Target: lattice parameter b of 2.969 Å for MnCuB8 (C2/m), within 0.003 Å. Setting to vary: pressure. Calculations with PET-OMat-S in UPET. We can compute at 0, 1.5, 3 and 6 GPa and at no other settings.

Initial setting 0 GPa. Got 2.993 Å. The result is too high. From physics, pressure usually shortens the lattice parameters. So the search goes to 1.5 GPa. It gives 2.985 Å. Step helped, but too small. Continued to 3 GPa. Value: 2.978 Å. By a straight line through the last two points, the target lies at about 4.9 GPa. The run at 6 GPa, the closest setting available, gives 2.963 Å. Target 2.969 Å sits between 3 GPa and 6 GPa. No available setting in between. Neither result is within the tolerance. Closest: 6 GPa, 2.963 Å. Straight-line estimate for the target: about 4.8 GPa.